Among 12 films that contain tin, which one has a surface energy of 0.548 J/m² to within 0.050 J/m²? I find out by calculating candidates one by one with PBE, in VASP 6.6.1. From earlier calculations, the candidates have the mean nearest-neighbour distances shown here.

```
candidate	crystal structure	film	mean nearest-neighbour distance (Å)
SnSiO4(100)	C2	10.0 Å	1.740
Ni3Ag2Sn2(001)	C2/m	15.2 Å	2.565
Ni3Sn(100)	Pmmn	6.4 Å	2.569
PtSnSe4(110)	Imma	8.2 Å	2.520
SnTe(001)	rock salt	16.0 Å	3.070
ZnNiSn2(10-10)	P-3m1	3.7 Å	2.561
Cs2SnI4Br2(110)	Imm2	13.7 Å	3.053
CdSnSb2(11-20)	R3m	4.7 Å	2.787
Tl2CdSnTe4(100)	I-42m	13.0 Å	3.008
AuPdSn2(11-20)	P-3m1	4.2 Å	2.720
Si5SnC2(010)	Cm	5.4 Å	2.019
ZnPtSn2(10-10)	P-3m1	11.4 Å	2.668
```

For films that contain tin, earlier results show that a lower surface energy mostly comes with a larger mean nearest-neighbour distance. This guides my choice among the candidates.

A first calculation, for SnSiO4(100), gives a surface energy of 1.295 J/m². The value exceeds the target. Next comes PtSnSe4(110), with a larger mean nearest-neighbour distance of 2.520 Å, and it gives 0.371 J/m². That is too low, so I turn to a crystal with a smaller mean nearest-neighbour distance: Si5SnC2(010), whose mean nearest-neighbour distance is 2.019 Å. It gives 1.194 J/m². The search ends without a match. From the results so far and the rule that guided the search, the wanted crystal should have a mean nearest-neighbour distance between 2.019 Å and 2.520 Å, but none of the untried candidates falls in that range. The closest result was that of PtSnSe4(110), at 0.371 J/m².